### Locating a target mean nearest-neighbour distance among crystals that contain germanium

Among 8 crystals that contain germanium, the one with a mean nearest-neighbour distance of 2.471 Å, within 0.030 Å, was sought. The mean nearest-neighbour distance was calculated for one candidate at a time at the PBE level with GPAW. Values of the mean atomic mass, available for all candidates beforehand, are collected below.

<table>
<tr><th>candidate</th><th>mean atomic mass (u)</th></tr>
<tr><td>ZnGeAs2 (P-4m2)</td><td>72.0</td></tr>
<tr><td>Ta3GeS4O (P-6m2)</td><td>84.4</td></tr>
<tr><td>Zr3GeO8 (Cmmm)</td><td>39.5</td></tr>
<tr><td>Sr2HfGeO6 (Fm-3m)</td><td>52.2</td></tr>
<tr><td>Ti2GeO6 (C222)</td><td>29.4</td></tr>
<tr><td>Ni3Pd3Si2Ge (P-6)</td><td>69.3</td></tr>
<tr><td>GeSb2Te2S2 (I-4m2)</td><td>90.8</td></tr>
<tr><td>Nb3Ge (Pm-3n)</td><td>87.8</td></tr>
</table>

Earlier results for crystals that contain germanium show that those with a higher mean atomic mass mostly have a larger mean nearest-neighbour distance. This trend was used to guide the choice of candidates.

Initially, Ti2GeO6 was calculated, and its mean nearest-neighbour distance was found to be 1.791 Å. As the value was too low, ZnGeAs2 was taken next because of its higher mean atomic mass of 72.0 u. A value of 2.467 Å was obtained. This crystal matches the target of 2.471 Å within the tolerance and was accordingly taken as the result of the search.